We ask at which biaxial strain in the (001) plane the volume per atom of ScN (rock salt) reaches 11.68 Å³ within 0.05 Å³, and answer this with PBEsol calculations in VASP. We compute this quantity only at -3, -1.5, 0, +1.5 and +3 %.

The search begins at 0 %, which yields 11.18 Å³.

So far the value is too low. The known trend that stretching a crystal usually gives it more volume points toward +3 %, and the run there produces 11.70 Å³. This run satisfies the tolerance and completes the search.